# Finding the biaxial strain in the (0001) plane that gives SnSe2 (CdI2 type) the wanted volume per atom

At which biaxial strain in the (0001) plane does the volume per atom of SnSe2 (CdI2 type) reach 25.87 Å³, within 0.03 Å³? We answer this with calculations using PBE+D3(BJ) in VASP. One practical point before we go on: calculations can be done only at -1, 0, +1 and +2 %.

For a start, we try 0 %, which gives 25.59 Å³. The current result is too low. We can use what we know, namely that stretching a crystal usually gives it more volume, to pick +1 % as the next setting. It gives 25.79 Å³. That was the right direction, but we are still short of the target. Going on to +2 % gives 25.93 Å³. Between +1 % and +2 % there are no other settings to try, and the target of 25.87 Å³ falls between their results. Neither result is within the tolerance, though. The best we have is +2 %, at 25.93 Å³. A straight-line estimate puts the target at about +1.6 %.